### The mean nearest-neighbour distance of crystals of space group Cmcm and the choice of a candidate

Calculations with PET-OMat-S in UPET are made for one candidate after another, to find which of 13 crystals of space group Cmcm has a mean nearest-neighbour distance of 2.0814 Å within 0.0500 Å.

The following table lists the mean atomic mass of each candidate, which is already known.

| candidate | mean atomic mass (u) |
|---|---|
| Na2SO4 | 20 |
| ErAu | 182 |
| MoSiGe | 66 |
| Fe3NiB2 | 41 |
| SrLaCoO4 | 50 |
| Ba2SrO3 | 68 |
| CdSO4 | 35 |
| SrPd | 97 |
| Ti3Co2Si3 | 43 |
| GdPd | 132 |
| ScZnPd | 72 |
| AlSb | 74 |
| CoRu | 80 |

Among crystals of space group Cmcm, a higher mean atomic mass has in earlier results mostly gone with a larger mean nearest-neighbour distance. The search makes use of this.

Starting with MoSiGe, the result is 2.6463 Å. This is too high, so a crystal with a lower mean atomic mass is taken next: Na2SO4, whose mean atomic mass is 20 u. It gives 1.7424 Å. From a straight line through the last two points, a mean atomic mass of about 37 u is expected to meet the target. CdSO4 comes closest at 35 u and gives 1.6197 Å. With CdSO4, the value moved the wrong way, despite the guide. The mean atomic mass does not account for everything, and further candidates are calculated. Since the result is too low, SrLaCoO4 is chosen next for its higher mean atomic mass of 50 u. The result is 2.0948 Å. This crystal is the one sought, and the search ends here.